### GaB3N4 (Imm2): finding the pressure that gives the wanted band gap

The task: find the pressure at which GaB3N4 (Imm2) has a band gap of 1.322 eV, within 0.040 eV. We use r2SCAN+D3(BJ) in VASP for each run. The calculations can be done at 0, 2, 4, 6 and 8 GPa. No other settings are available.

At 8 GPa, the first run gives 1.167 eV.

Since the first setting was at the end of the list and gave a value that is too low, the remaining settings all lie on one side. We take 6 GPa. The result is 1.310 eV.

That falls within the tolerance. We are done after two runs.